We want the pressure that brings the mean nearest-neighbour distance of TiRu (CsCl type) to 2.657 Å, allowing 0.001 Å either way. Calculations with PBE in CP2K settle this. We can only run the calculation at 0, 1.5, 3 and 4.5 GPa.

To begin with, we calculate at 0 GPa and get 2.668 Å. So far the result is too high. We know that pressure usually brings the atoms closer together, and that points the search toward 1.5 GPa. The run with 1.5 GPa gave 2.662 Å.

From a straight line through the two latest points, the target should lie near 2.7 GPa. At 3 GPa, the nearest available setting, we get 2.657 Å. This is close enough to the target of 2.657 Å, and the search ends after three runs.